## Finding the pressure that gives BAsO4 (I-4) a target mean nearest-neighbour distance

Goal: the pressure at which BAsO4 (I-4) has a mean nearest-neighbour distance of 1.509 Å, within 0.001 Å. Calculations with PBE in GPAW 26.7.0. Settings other than 0, 3, 6 and 9 GPa cannot be run.

Beginning at 3 GPa: 1.517 Å. Value too high. Because pressure usually brings the atoms closer together, the search moves to 6 GPa. Result: 1.513 Å. By a linear estimate the target lies at about 9.0 GPa. Next run at 9 GPa, the nearest setting: 1.509 Å. That meets the target of 1.509 Å within tolerance after three runs. Search complete.